The question addressed here is at which pressure the density of Sr2TiSnO6 (P4/mmm) reaches 6.03 g/cm³, within 0.01 g/cm³, and it is answered by PBEsol calculations in VASP 6.6.1. Calculations are available only at 0, 3, 6 and 9 GPa, so the answer can be given only in terms of these settings.

The first setting tried is 0 GPa, which gives 5.76 g/cm³. The present value is too low. Given that pressure raises the density, the appropriate step is towards 3 GPa, and the run at that setting returned 5.86 g/cm³. The last two runs, joined by a straight line, suggest that the target lies at about 8.1 GPa. The next run therefore uses 9 GPa, the nearest setting available, and gives 6.04 g/cm³. No further calculation is required, as this result already lies within the tolerance.